Using PBEsol in GPAW 26.7.0, I searched for the pressure at which Cs2Ni3P2I2 (Fmm2) has a band gap of 1.229 eV, to within 0.006 eV. The available runs cover 0, 0.5, 1 and 2 GPa and nothing in between.

The run at 0 GPa comes out at 1.254 eV.

My first run used a setting at one end of the available range, and the value came out too high. That left only the settings on one side. I ran 0.5 GPa next, and it gave 1.231 eV.

This result meets the target within the tolerance, and two runs were enough.